For InAs (zinc blende), the aim is a lattice parameter a of 6.05 Å within 0.02 Å, reached by varying the share of In replaced by Al. The runs use PBEsol in Quantum ESPRESSO 7.5. Calculations are available only at the settings 0, 25, 50, 75 and 100 %.

The first run, at 50 %, gives 5.88 Å.

The value is below the target, but one result cannot show how the setting should change. A second run at 25 % gives 5.98 Å.

By a linear estimate through the last two points, the target lies at about 8 %. The next run therefore uses 0 % and gives 6.09 Å.

The search concludes without success. The target of 6.05 Å lies between the values for the adjacent settings 0 % and 25 %, and both miss it by more than the tolerance. The closer value, 6.09 Å, belongs to 0 %. A linear estimate puts the required setting at about 9 %.